Which pressure gives Si5Ge (Pmma) a density of 2.974 g/cm³, within 0.006 g/cm³? Runs with Tersoff in LAMMPS 22 Jul 2025 settle it. Calculations can be done at 0, 1.5, 3 and 4.5 GPa and at no other setting.

Starting at 0 GPa gives 2.885 g/cm³.

So far the result is too low. Because pressure raises the density, the search moves to 3 GPa, which gives 2.973 g/cm³. This is within the tolerance of the target, so the search ends.